The question addressed here is which of 10 crystals of space group P4/mmm has a Debye temperature of 548.6 K, within 10.0 K. The Debye temperature is calculated with PBEsol in GPAW 26.7.0, one candidate at a time. The following table lists the volume per atom of the candidates, taken from earlier calculations.

| candidate | volume per atom (Å³) |
|---|---|
| Al2NiRu | 12.6 |
| MgPd | 15.5 |
| NiPt | 12.8 |
| Fe2CoRh | 12.1 |
| CsBe4P3 | 16.6 |
| CsBi | 38.0 |
| LuAlIn2 | 21.2 |
| CoNi | 10.5 |
| TaVRu2 | 14.3 |
| SrHf2SnO6 | 13.9 |

The choice is guided by earlier results for crystals of space group P4/mmm, in which those with a larger volume per atom mostly have a lower Debye temperature.

The search begins with MgPd, which gives 311.4 K.

The result lies below the target. Moving to a smaller volume per atom, the next candidate is CoNi, at 10.5 Å³, and it gives 548.9 K.

The search is complete, since this crystal meets the target, 548.6 K.